### CdHgS2 (P-4m2): adjusting strain along [110] under uniaxial stress to reach a set transverse strain

Task: find the strain along [110] under uniaxial stress at which the transverse strain of CdHgS2 (P-4m2) reaches −0.30 %, within 0.06 %. Calculations with Stillinger-Weber in LAMMPS 22 Jul 2025 answer this. Runs are possible only at -2, -1, +1 and +2 %.

The first run, at −2 %, gives 0.66 %. Current value: too high. It is known that a crystal that is stretched in one direction usually shrinks across it. Accordingly, −1 % comes next and gives 0.33 %. A straight line through the last two runs reaches the target near +0.9 %. The nearest available setting is +1 %, which gives −0.32 %. That is within the tolerance of the target, so the search ends.